Volume per atom of Si2As2O (Cmc2_1) as a function of biaxial strain in the (100) plane

For Si2As2O (Cmc2_1), the biaxial strain in the (100) plane is to be found at which the volume per atom equals 18.965 Å³ to within 0.040 Å³. The question is answered by calculations with PBEsol, using VASP. No settings other than -2.25, -1.5, -0.75 and 0 % were considered in the calculations.

The search is started at 0 %, where 19.747 Å³ is obtained.

The next run used −1.5 %, which gave 19.230 Å³. This setting was chosen on the side indicated by physics, since stretching a crystal usually gives it more volume and the preceding value was too high.

The last two runs, joined by a straight line, place the target at about −2.27 %. At −2.25 %, the nearest setting available, 18.975 Å³ is obtained.

The target 18.965 Å³ is thereby reached within the tolerance, and no further runs were made.